To pin down the biaxial strain in the (001) plane at which CaSn3 (Cu3Au type) had a mean nearest-neighbour distance of 3.2937 Å, within 0.0004 Å, a series of LDA runs was made in SIESTA. Only a fixed set of settings was available for the simulations: -0.75, 0, +0.75 and +1.5 %.

A first calculation at 0 % yielded 3.2910 Å. With the current value too low, the search drew on a basic fact: stretching a crystal usually moves its atoms apart. Following it, the next run was made at +0.75 % and gave 3.2936 Å. The search stopped at +0.75 %, where the value of 3.2936 Å met the target. It had taken two runs.